This search looks for the biaxial strain in the (001) plane that gives AlP (zinc blende) a mean nearest-neighbour distance of 2.4047 Å, within 0.0010 Å. All runs use RPBE in VASP 6.6.1. The choice is limited to 0, +0.75, +1.5 and +2.25 %. Runs at other settings are not possible.

The search starts at +1.5 %, which gives 2.4110 Å.

The result is too high. From physics, stretching a crystal usually moves its atoms apart. That points to +0.75 % as the next setting. +0.75 % gives 2.4046 Å.

This lies within the tolerance. The search ends.

Between the runs, interpolation gives about +0.762 % for exactly 2.4047 Å.